# Which biaxial strain in the (0001) plane gives ScAgSe2 (P-3m1) the wanted band gap

Goal: find the biaxial strain in the (0001) plane at which the band gap of ScAgSe2 (P-3m1) reaches 1.63 eV, within 0.01 eV. Calculations with B3LYP in PySCF are used to answer this. The geometries used here come from an earlier relaxation with PBEsol. Of all possible settings, only -0.75, 0, +0.75 and +1.5 % can be used in a run.

Run 1, at 0 %, comes out at 1.69 eV.

That is too high, and one run does not show which way to move, so a second run goes at +0.75 %. It gives 1.75 eV.

The target should fall at about -0.75 %, going by a straight line through the last two runs. -0.75 % is the nearest available choice and gives 1.62 eV.

Done after three runs: -0.75 % gives 1.62 eV, close enough to 1.63 eV.